Finding a target minimum direct gap among crystals that contain selenium

Among 11 crystals that contain selenium, I searched for a minimum direct gap of 1.0 eV within 0.1 eV, running G0W0@PBE in VASP for one candidate at a time. Before these calculations, all crystal structures were relaxed with LDA.

For guidance, the known mean atomic mass of every candidate is listed below.

```json
[
  {"candidate": "K2Se3 (Cmc2_1)", "mean atomic mass (u)": 63},
  {"candidate": "K2SeO (P6_3mc)", "mean atomic mass (u)": 43},
  {"candidate": "Zn2TeSe (P3m1)", "mean atomic mass (u)": 84},
  {"candidate": "MgZn2Se3 (P3m1)", "mean atomic mass (u)": 65},
  {"candidate": "MgHgSe2 (R3m)", "mean atomic mass (u)": 96},
  {"candidate": "BaSe (rock salt)", "mean atomic mass (u)": 108},
  {"candidate": "LiAlSe2 (R-3m)", "mean atomic mass (u)": 48},
  {"candidate": "Sc2SeS2 (I-4m2)", "mean atomic mass (u)": 47},
  {"candidate": "PbSe (rock salt)", "mean atomic mass (u)": 143},
  {"candidate": "CaSe (rock salt)", "mean atomic mass (u)": 60},
  {"candidate": "AlTlSe2 (I4/mcm)", "mean atomic mass (u)": 97}
]
```

Among crystals that contain selenium, a higher mean atomic mass has mostly gone with a smaller minimum direct gap in earlier results, so the search uses that.

The calculated minimum direct gap of LiAlSe2, the first candidate, is 3.1 eV. Above target, so the next candidate has a higher mean atomic mass: AlTlSe2 at 97 u. It gives 1.0 eV. This crystal meets the target within the tolerance. Total: two runs.